## Locating a crystal with a chosen ionisation energy among films with (110) faces

The question here is which of 9 films with (110) faces has an ionisation energy of 5.44 eV to within 0.06 eV. We calculate the ionisation energy candidate by candidate with PBE, using the unnamed code. The following table collects the band gap for each candidate, as obtained in earlier calculations.

| candidate | crystal structure | film | band gap (eV) |
|---|---|---|---|
| GaSb(110) | – | 11 Å, Sb at the surface | 0.43 |
| In2PN(110) | – | 8 Å, N at the surface | 0.21 |
| BP(110) | zinc blende | 6.4 Å | 0.63 |
| Pb7SeS6(110) | C2/m | 8.3 Å | 1.22 |
| AlAgSe2(110) | I-42d | 10.7 Å | 1.63 |
| HfSiO4(110) | I4_1/amd | 9.4 Å | 4.40 |
| Pb2SeS(110) | P4mm | 15.3 Å | 0.79 |
| MgSiP2(110) | I-42d | 12.2 Å | 1.18 |
| ZnO(110) | zinc blende | 6.5 Å | 1.36 |

Earlier results for films with (110) faces show that those with a larger band gap mostly have a higher ionisation energy, and we use this to guide the choice among them. The first candidate is GaSb(110), with an ionisation energy of 4.50 eV. Since the value is too low, the next candidate should have a larger band gap. We chose ZnO(110), with 1.36 eV, and found 5.96 eV. Following a straight line through the previous two results, the target lies at a band gap of about 1.03 eV. We therefore take MgSiP2(110), whose band gap of 1.18 eV is closest among the rest, and obtain 5.45 eV. That result lies within the tolerance, which makes this crystal the one sought. The search took three runs in total.